Calculations with LDA in VASP 6.6.1 are used to find the share of Ge replaced by Si that brings the density of states near the Fermi level of TiCo6Ge6 (P6/mmm) to 0.741 states/eV per atom, within 0.006 states/eV per atom. The crystal structures were relaxed with PBEsol beforehand. Calculations are available only at the following settings: 0, 33.3, 50, 83.3 and 100 %.

The search begins at 50 %, with a result of 0.723 states/eV per atom. The result lies below the target, and one run cannot show which way to move. The run at 100 % gives 0.663 states/eV per atom. A straight line through the two latest runs gives about 35 %. Rounded to the nearest setting, 33.3 %, the run yields 0.742 states/eV per atom. The result meets the target of 0.741 states/eV per atom within the tolerance, so no further run is needed. The search took three runs.